# Finding the strain along [100] under uniaxial stress that gives ZnCdO2 (P-4m2) the wanted transverse strain

For ZnCdO2 (P-4m2), the transverse strain should come to 0.219 %, within 0.050 %, and the task is to find the strain along [100] under uniaxial stress that does this. Calculations are made with CHGNet 0.3.0 in the chgnet package. The calculations can be set up at -1.5, -0.75, +0.75 and +1.5 %, and at no other settings.

The first run, at −1.5 %, gives 0.519 %. The value so far is too high. Since a crystal that is stretched in one direction usually shrinks across it, the next run moves to +0.75 %, which gives −0.266 %. A linear estimate from the last two points puts the target near −0.64 %. I run at −0.75 %, the closest setting, and get 0.249 %. This lies within the tolerance of the target, so the search ends here.